Among 12 crystals of two elements, we looked for a mean nearest-neighbour distance of 2.3500 Å, within 0.0500 Å. The mean nearest-neighbour distance was computed with PET-OMat-S in UPET for one candidate at a time.

For each candidate, the table gives the known mean atomic mass.

| candidate | structure | mean atomic mass (u) |
|---|---|---|
| Si9Ge | Cm | 33 |
| Cu2Br3 | R-3c | 73 |
| GeC5 | P3m1 | 22 |
| MgB6 | Pm-3m | 13 |
| AgSe3 | Im-3m | 86 |
| Co3Rh | Cu3Au type | 70 |
| Ti2Ge | P-62m | 56 |
| PdGe | I-4m2 | 90 |
| Ta2Ga3 | P4/m | 114 |
| CdO | zinc blende | 64 |
| YCu | CsCl type | 76 |
| HoSb | rock salt | 143 |

We guided the choice by a trend seen in earlier results for crystals of two elements. Those with a higher mean atomic mass mostly show a larger mean nearest-neighbour distance. The first candidate is Cu2Br3. Its mean nearest-neighbour distance is 2.6002 Å. To lower the result, we chose Ti2Ge, whose mean atomic mass is lower (56 u). This gives 2.6227 Å. The result for Ti2Ge runs against the expected trend. So the mean atomic mass does not fully determine the outcome. To lower the result, we chose Si9Ge, whose mean atomic mass is lower (33 u). This gives 2.3699 Å. Its value matches 2.3500 Å within the tolerance, so this crystal is the one we looked for.